### Search for a given minimum optical phonon frequency among crystals that contain gallium

Among 9 crystals that contain gallium, one with a minimum optical phonon frequency of 91.13 cm⁻¹, within 2.00 cm⁻¹, was sought. Candidates were calculated one after another with PET-OMAD-S+D3(BJ), using UPET 0.3.1.

Below, each candidate is listed with its volume per atom, taken from earlier calculations.

| candidate | structure | volume per atom (Å³) |
|---|---|---|
| ScAl2GaN4 | R3m | 9.09 |
| GaAs | wurtzite | 21.98 |
| Ga2InSb3 | I-4m2 | 29.39 |
| GaInN2 | P3m1 | 13.18 |
| Ga4InN5 | I-4m2 | 11.92 |
| Al5GaAs2P4 | Cm | 20.63 |
| GaBiTeO6 | P312 | 12.89 |
| Al4GaP5 | Cm | 19.88 |
| Ga2SbAs | P-4m2 | 24.66 |

Earlier results for crystals that contain gallium showed that those with a larger volume per atom mostly had a lower minimum optical phonon frequency, and this guided the choice of candidates.

The first candidate was Ga2InSb3, whose minimum optical phonon frequency came out as 38.90 cm⁻¹. The result was too low, so a crystal with a smaller volume per atom was taken next: Al4GaP5, whose volume per atom is 19.88 Å³. It gave 90.89 cm⁻¹. This crystal matched the target of 91.13 cm⁻¹, and the search was ended after two runs.